## Tuning the volume per atom of AlCoAg2 (P3m1) by pressure

At which pressure does the volume per atom of AlCoAg2 (P3m1) reach 14.037 Å³, within 0.060 Å³? Calculations with PBEsol in VASP answer this. Calculations can be done at 0, 5, 10 and 15 GPa and at no other setting.

A first calculation at 0 GPa yields 14.571 Å³. It is known that pressure lowers the volume per atom. With the current value too high, the search continues at 10 GPa, which yields 13.642 Å³.

A linear estimate from the last two runs puts the target at about 5.7 GPa. The nearest available setting, 5 GPa, gives 14.061 Å³. The result lies close enough to 14.037 Å³, so the search stops after three runs.